The goal is a maximum gap near the Fermi level of 0.8 eV, within 0.1 eV, found among 11 point defects in crystals that contain aluminium. The maximum gap near the Fermi level of each candidate is calculated in turn with LDA in CP2K.

For reference, the table below gives the distance to the site's neighbours of the candidates, taken from earlier calculations.

<table>
<tr><th>candidate</th><th>crystal structure</th><th>defect</th><th>mean distance to neighbours (Å)</th></tr>
<tr><td>Al2BAsP2</td><td>I-4m2</td><td>Zn-doped, cell of 30 atoms</td><td>2.42</td></tr>
<tr><td>AlGaInP3</td><td>P3m1</td><td>Hg-doped, cell of 36 atoms</td><td>2.50</td></tr>
<tr><td>AlGaIn2O6</td><td>P-6m2</td><td>16.7% F</td><td>1.96</td></tr>
<tr><td>Al2SbAs</td><td>R3m</td><td>Te-doped, cell of 28 atoms</td><td>2.68</td></tr>
<tr><td>InAlSb2</td><td>R3m</td><td>Cd-doped, −1% biaxial strain in the (0001) plane, cell of 28 atoms</td><td>2.74</td></tr>
<tr><td>GaAl3N4</td><td>Pm-3m</td><td>S-doped, cell of 32 atoms</td><td>2.25</td></tr>
<tr><td>Al2B3N5</td><td>Cm</td><td>6.67% C</td><td>1.54</td></tr>
<tr><td>GaAlN2</td><td>P3m1</td><td>12.5% Sn</td><td>2.08</td></tr>
<tr><td>AlBiO3</td><td>R3c</td><td>Ga-doped, cell of 40 atoms</td><td>1.97</td></tr>
<tr><td>GaAlP2</td><td>P-4m2</td><td>Hg-doped, cell of 32 atoms</td><td>2.48</td></tr>
<tr><td>Al6As5P</td><td>Pm</td><td>Zn-doped, cell of 24 atoms</td><td>2.40</td></tr>
</table>

Earlier results for point defects in crystals that contain aluminium show that those with a larger distance to the site's neighbours mostly have a smaller maximum gap near the Fermi level. We use this to choose the next candidate. The first candidate is Ga-doped AlBiO3. Its maximum gap near the Fermi level comes out at 2.6 eV. The result is too high. We move to Cd-doped InAlSb2, whose distance to the site's neighbours is larger at 2.74 Å, and get 0.5 eV. By a linear estimate, the target needs a distance to the site's neighbours of about 2.63 Å. Among the remaining crystals, Te-doped Al2SbAs is closest at 2.68 Å. Its result is 0.7 eV. That fits the target of 0.8 eV. The crystal is found after three runs.